We look for a crystal with a minimum direct gap of 0.5 eV, give or take 0.1 eV, among 11 crystals of space group P1. The calculations use PBE in VASP 6.6.1 and are done for one candidate at a time. The following table gives the known mean atomic mass of each candidate.

```json
[
  {"candidate": "Zr3HfS8", "mean atomic mass (u)": 59.1},
  {"candidate": "GeSnTeSe", "mean atomic mass (u)": 99.5},
  {"candidate": "Zr3HfSe8", "mean atomic mass (u)": 90.3},
  {"candidate": "Sc2AlIn3N6", "mean atomic mass (u)": 45.4},
  {"candidate": "Mg2Zn2TeSeS2", "mean atomic mass (u)": 56.3},
  {"candidate": "Ga3In5O12", "mean atomic mass (u)": 48.8},
  {"candidate": "Mg4HfSi2SnN8", "mean atomic mass (u)": 35.2},
  {"candidate": "ZrTiSi2O8", "mean atomic mass (u)": 26.9},
  {"candidate": "Zr3HfO8", "mean atomic mass (u)": 48.3},
  {"candidate": "Si2GePbN4O2", "mean atomic mass (u)": 42.4},
  {"candidate": "TaNbAl2N4O2", "mean atomic mass (u)": 41.6}
]
```

Since earlier results for crystals of space group P1 show the minimum direct gap mostly falling as the mean atomic mass rises, we choose candidates with this in mind. The first candidate is ZrTiSi2O8, and its minimum direct gap comes out as 4.2 eV. The result is above the target. The next candidate should have a higher mean atomic mass, so we take Zr3HfSe8 (90.3 u) and obtain 0.7 eV. A straight line through the last two results puts the target at a mean atomic mass of about 93.9 u. Of the remaining crystals, GeSnTeSe comes nearest (99.5 u), and it gives 0.2 eV. At this point the search stops without a match. From the results so far and the rule that guided the search, the crystal we want should have a mean atomic mass between 90.3 u and 99.5 u, yet none of the untried candidates falls in that range. The closest result came from Zr3HfSe8, with 0.7 eV.